**Adjusting biaxial strain in the (0001) plane to reach a target volume per atom for Al5GaAs3P3 (P3m1)**

Using the unnamed code with PBEsol, we determined which biaxial strain in the (0001) plane brings the volume per atom of Al5GaAs3P3 (P3m1) to 21.901 Å³, allowing a deviation of 0.060 Å³. Runs are available at -2, -1, 0, +1 and +2 % and at no other settings.

A calculation at -1 % gives a value of 21.257 Å³.

Because stretching a crystal usually gives it more volume, a result that is too low points towards 0 %. The calculation at that setting gives 21.572 Å³.

From the last two runs, a linear estimate puts the target at approximately +1.0 %. At +1 %, the closest available setting, the value is 21.890 Å³.

This lies within the tolerance, and the search ends here.